Target ionisation energy: a search among films with (010) faces

Target: an ionisation energy of 5.428 eV, within 0.040 eV, among 9 films with (010) faces. Candidates are calculated sequentially with PBEsol in the unnamed code. Earlier calculations give the following values of mean nearest-neighbour distance for the candidates.

<table>
<tr><th>candidate</th><th>crystal structure</th><th>film</th><th>mean nearest-neighbour distance (Å)</th></tr>
<tr><td>ScIn2Cu3O6(010)</td><td>C2/m</td><td>4.9 Å</td><td>1.868</td></tr>
<tr><td>Pb7Se2S5(010)</td><td>C2/m</td><td>8.5 Å</td><td>2.739</td></tr>
<tr><td>GaAlP2(010)</td><td>Pmc2_1</td><td>20.0 Å</td><td>2.341</td></tr>
<tr><td>CdSiN2(010)</td><td>Pna2_1</td><td>16.7 Å</td><td>1.850</td></tr>
<tr><td>Al2In2PN3(010)</td><td>Cm</td><td>7.0 Å</td><td>1.962</td></tr>
<tr><td>Sc2GeTe3Se(010)</td><td>Imm2</td><td>5.8 Å</td><td>2.693</td></tr>
<tr><td>Al3AsP2(010)</td><td>Imm2</td><td>5.9 Å</td><td>2.360</td></tr>
<tr><td>Ba2SrS3(010)</td><td>Immm</td><td>9.3 Å</td><td>3.038</td></tr>
<tr><td>ZnCd3HgTe5(010)</td><td>Cm</td><td>9.1 Å</td><td>2.701</td></tr>
</table>

Among films with (010) faces, a larger mean nearest-neighbour distance has mostly gone with a lower ionisation energy in earlier results. The search uses this to decide which candidate to try.

The calculation for Sc2GeTe3Se(010), the first candidate, yields an ionisation energy of 4.680 eV.

Since the value is too low, Al2In2PN3(010) is tried next because of its smaller mean nearest-neighbour distance of 1.962 Å. Its result is 5.477 eV.

As the value exceeds the target, a crystal with a larger mean nearest-neighbour distance is chosen next. This is GaAlP2(010), at 2.341 Å, and the result is 5.422 eV.

The value is close enough to 5.428 eV, so this is the crystal required.